## Finding the biaxial strain in the (001) plane that gives ZrSiO4 (I-4m2) a chosen maximum zone-centre phonon frequency without LO shift

Problem: find the biaxial strain in the (001) plane for which the calculated maximum zone-centre phonon frequency without LO shift of ZrSiO4 (I-4m2) lies within 3 cm⁻¹ of 782 cm⁻¹. Method: PBE, in VASP 6.6.1. Only the following settings are available for runs: -3.6, -2.4, -1.2 and 0 %.

Starting at 0 %, we find 759 cm⁻¹. An initial calculation at the limit of the range gave a value below the target. Only settings in one direction are therefore left, and -2.4 % follows with 803 cm⁻¹. Drawing a straight line through the last two results, we expect the target near -1.3 %. We run at -1.2 %, the closest setting available, and obtain 781 cm⁻¹. The value falls within the tolerance, so no further runs are needed. In all, the search took three runs.

It helps to see all the runs together. The table gives them in the order in which they were done.

```
strain (%)  max. phonon at Γ, no LO shift (cm⁻¹)
0                                            759
-2.4                                         803
-1.2                                         781
```